**ZnCd2Te3 (C2) and share of Te replaced by S: a step-by-step search for a wanted lattice parameter a**

Our question is at what share of Te replaced by S the lattice parameter a of ZnCd2Te3 (C2) reaches 13.03 Å, allowing a tolerance of 0.07 Å. To answer it, we run calculations with LDA in SIESTA. Only 0, 16.7, 50, 83.3 and 100 % are available as settings for the runs, and any answer must be chosen from among them.

We begin with a first run at 83.3 %, which gives 12.87 Å.

This is too low, but from a single run we cannot yet tell which way to go, so we make a second run at 50 %. It gives 13.24 Å. The search stops at this point because the target 13.03 Å falls between the results of the neighbouring settings 50 % and 83.3 %, and both lie outside the tolerance. The closer one is 83.3 %, giving 12.87 Å. Interpolating along a straight line between the two results places the target at about 69 %.